# Searching crystals that contain caesium for a wanted longitudinal speed of sound

This entry records a search among 10 crystals that contain caesium for a longitudinal speed of sound of 2.27 km/s, within 0.05 km/s. I run SevenNet-0+D3(BJ) in SevenNet for one candidate at a time. Below are the candidates with their known mean atomic mass.

```
candidate          structure  mean atomic mass (u)
CsSnI2Br                Imma                   117
CsSrI3      cubic perovskite                   120
CsRbS                 P4/nmm                    83
CsRbPtI6               F-43m                   131
CsSnI3      cubic perovskite                   126
Cs2CdS2O6               R-3m                    49
Cs2GePbCl6             Fm-3m                    76
Cs2CdTe2O6              R-3m                    66
CsPbI3      cubic perovskite                   144
CsCdCO3F               P-6m2                    46
```

Among crystals that contain caesium, a higher mean atomic mass has mostly gone with a lower longitudinal speed of sound in earlier results, so I let that guide which candidate to try.

I start with Cs2CdS2O6, which gives 2.99 km/s. That is too high, so I take a crystal with a higher mean atomic mass: CsRbS, with 83 u. It gives 2.53 km/s. The result is too high. Next is CsSnI2Br, whose mean atomic mass is higher at 117 u, and it gives 2.57 km/s. The result for CsSnI2Br moved away from the target, against the rule of thumb, so the mean atomic mass is not all that counts. I continue the search. To bring the value down I go to a higher mean atomic mass: CsRbPtI6 at 131 u gives 1.83 km/s. The result is too low. Next is CsSrI3, whose mean atomic mass is lower at 120 u, and it gives 2.30 km/s. I stopped here, since this crystal fits the target of 2.27 km/s.